In this example we ask which of 10 crystals of four elements has a minimum direct gap of 2.270 eV, within 0.100 eV. The minimum direct gap is calculated for one candidate at a time, using PBEsol in VASP. Before we begin, it is helpful to see the volume per atom of each candidate. The values in the table come from earlier calculations.

```
candidate   structure  volume per atom (Å³)
SrCaSn2O6       I-42m                  12.9
Al3GaInSb5       Imm2                  30.2
AlTlHgTe4         I-4                  33.1
La2TaNbO8          P2                  13.5
SrZr2PbO6       I-42m                  13.8
Si2Ge3SnN8         C2                  11.3
CsKPb2Br6      P4/mmm                  40.5
CdCu2SiTe4       Ama2                  27.4
Ba8Bi4H2O      I4/mmm                  34.5
Na2Li2TeO        R-3m                  20.2
```

For crystals of four elements, earlier results suggest a simple rule: where the volume per atom is larger, the minimum direct gap is mostly smaller. We let this rule guide the search. To begin with, we calculate AlTlHgTe4 and find a minimum direct gap of 0.205 eV. This is too low, so we next choose a crystal with a smaller volume per atom: SrZr2PbO6, whose volume per atom is 13.8 Å³. It gives 3.378 eV. If we draw a straight line through the last two results, we expect the target near a volume per atom of 20.5 Å³. The closest remaining crystal is Na2Li2TeO (20.2 Å³), which yields 0.610 eV. After three runs, the search can be brought to a close. The results so far, read together with the guiding rule, place the volume per atom of the wanted crystal between 13.8 Å³ and 20.2 Å³. None of the candidates not yet tried lies in this interval. The nearest value obtained was that of SrZr2PbO6, at 3.378 eV.